# Setting the volume per atom of Si3GeSn4 (Pmm2) by adjustment of the biaxial strain in the (010) plane

At what biaxial strain in the (010) plane does the volume per atom of Si3GeSn4 (Pmm2) come to 29.42 Å³, within a tolerance of 0.10 Å³? This is settled by calculations at the PET-OMat-S level in UPET. Calculations are, however, available only at -2.4, -1.2, 0, +1.2 and +2.4 %, so the answer must be drawn from these settings alone.

A first calculation at 0 % produces 28.34 Å³. +1.2 % is the setting taken next. The reasoning is straightforward: the value is at present too low, and stretching a crystal usually gives it more volume. At +1.2 % the calculation gives 28.83 Å³. A straight line through the last two runs reaches the target at about +2.6 %. The nearest available setting is +2.4 %, which gives 29.37 Å³. This agrees with the target of 29.42 Å³ to within the tolerance, and the search ends after three runs.

The runs described above are listed in the table below, in the order in which they were carried out.

| strain (%) | volume per atom (Å³) |
|---|---|
| 0 | 28.34 |
| 1.2 | 28.83 |
| 2.4 | 29.37 |